Selection by mean nearest-neighbour distance among crystals that contain lanthanum

SevenNet-0 calculations in SevenNet 0.13.0 are used to identify, among 10 crystals that contain lanthanum, a crystal whose mean nearest-neighbour distance equals 3.4048 Å within 0.0200 Å. One candidate is calculated at a time. For every candidate, the mean atomic mass is already available and is listed below.

```
candidate,structure,mean atomic mass (u)
KLaC2O6,Pmn2_1,29.8
LaNi5,P6/mmm,72.1
La2YAlO6,C2/m,49.0
La2YAlO6,R-3,49.0
NaLaHf2O6,I-42m,61.5
KLaTiO4,P4/nmm,41.4
La2AlFeO6,Fm-3m,45.7
LaIn3,Cu3Au type,120.8
La2AlRuO6,P4/mmm,50.2
LaYAl2O6,P-3m1,37.8
```

Earlier results for crystals that contain lanthanum show that a higher mean atomic mass mostly goes with a larger mean nearest-neighbour distance, and this trend is used to guide the choice of candidates.

1. La2YAlO6 (C2/m) is calculated first and gives 2.0674 Å.
2. A higher mean atomic mass is sought next because the value is too low, and LaIn3, with a mean atomic mass of 120.8 u, gives 3.3940 Å.

The target of 3.4048 Å is thus met by this crystal, and no further candidates were examined.